A search of crystals that contain bromine for a given shear modulus

We look for a shear modulus of 20 GPa, within 1 GPa, among 13 crystals that contain bromine. Each candidate gets its own MACE-MPA-0+D3(BJ) calculation in MACE.

We start from earlier calculations of the mean nearest-neighbour distance. The table gives it for every candidate.

```
candidate	structure	mean nearest-neighbour distance (Å)
Hf2BrN2Cl	R3m	2.345
CsRbSnBr6	F-43m	2.902
NiIBr	R3m	2.604
Bi2IBrO2	P4mm	2.647
Cd2Bi2BrClO4	Pm	2.281
ZrHfBr6Cl2	P1	2.500
Hf2AsBrO2	P2_1	2.272
K2PtIBr3	Amm2	2.750
CsBaBr2Cl	P4/mmm	3.312
InAgI2Br2	P2/m	2.783
Cs2Pb2Br3Cl3	Fmmm	3.121
NbSeSBr2	C2/m	2.458
LiBrO3	R3m	1.742
```

The choice is guided by earlier results. For crystals that contain bromine, a larger mean nearest-neighbour distance mostly means a lower shear modulus.

ZrHfBr6Cl2 is calculated first and gives 7 GPa.

Below target. We move to a smaller mean nearest-neighbour distance and calculate Hf2AsBrO2, at 2.272 Å. This gives 43 GPa.

Drawing a straight line through the last two points gives a mean nearest-neighbour distance near 2.418 Å. NbSeSBr2, at 2.458 Å, is the nearest remaining choice. It yields 21 GPa.

This crystal is the one we were looking for. The search ends after three runs.